**Solving for pressure: the volume per atom of TaNb3C4 (C2/m)**

We look for the pressure that brings the volume per atom of TaNb3C4 (C2/m) to 11.078 Å³ within 0.010 Å³, using PET-MAD-S 1.6 in UPET. The set of possible settings consists of 0, 1.5, 3 and 4.5 GPa and nothing in between.

At 0 GPa, the first calculation yields 11.302 Å³.

We know that pressure lowers the volume per atom. With the current value too high, this points to 3 GPa, which yields 11.150 Å³.

The linear estimate from the last two runs points to about 4.4 GPa. We run at 4.5 GPa, the closest available setting, and obtain 11.078 Å³.

This meets the target: at 4.5 GPa, the value is 11.078 Å³, close enough to 11.078 Å³ after three runs.